For CaTe (rock salt), we seek the strain along [001] under uniaxial stress at which the uniaxial stress comes to −1.1 GPa within 0.2 GPa, using PBEsol calculations in Quantum ESPRESSO 7.5. Calculations are available only at -2, -1, +1 and +2 %, so the answer must be chosen from these settings.

Starting at +1 % gives 0.9 GPa.

Because more stretching needs more tensile stress, a value that is too high calls for a move to −2 %. That setting gives −2.1 GPa.

A straight line through the last two runs reaches the target near −1.0 %. The nearest available setting, −1 %, gives −1.0 GPa.

This meets the target of −1.1 GPa within the tolerance, and no further runs are needed.